This part of the data set asks which of 10 crystals of space group P4/mmm that contain chlorine has an elastic constant C33 of 35.68 GPa, within 3.00 GPa. The elastic constant C33 is calculated for one candidate at a time with PBEsol in Quantum ESPRESSO.

Earlier calculations give the formation energy for every candidate, as shown in the following table.

<table>
<tr><th>candidate</th><th>formation energy (eV/atom)</th></tr>
<tr><td>SrCaPCl</td><td>−1.63</td></tr>
<tr><td>BaNa4S2Cl2</td><td>−1.46</td></tr>
<tr><td>Rb4HCl3</td><td>−1.53</td></tr>
<tr><td>NaLiCl2</td><td>−1.83</td></tr>
<tr><td>CsPbBrCl2</td><td>−1.50</td></tr>
<tr><td>K2NiCl4</td><td>−1.42</td></tr>
<tr><td>Tl2BrCl</td><td>−0.93</td></tr>
<tr><td>BaSrCl4</td><td>−2.60</td></tr>
<tr><td>Li6BrClO2</td><td>−1.83</td></tr>
<tr><td>K2PtCl4</td><td>−1.39</td></tr>
</table>

Among crystals of space group P4/mmm that contain chlorine, earlier results suggest that the elastic constant C33 mostly falls as the formation energy rises. The search uses this to choose the next candidate.

1. First, K2PtCl4 is calculated. Its elastic constant C33 is 24.39 GPa.
2. That is below the target. The next candidate therefore has a lower formation energy: CsPbBrCl2, at −1.50 eV/atom, which gives 54.58 GPa.
3. Drawing a straight line through the last two points gives a formation energy of roughly −1.43 eV/atom for the target, and the nearest remaining candidate, K2NiCl4 (−1.42 eV/atom), yields 26.81 GPa.
4. To bring the result up, the search picks a crystal with a lower formation energy: BaNa4S2Cl2 (−1.46 eV/atom). It gives 34.63 GPa.

This crystal meets the target of 35.68 GPa, which ends the search.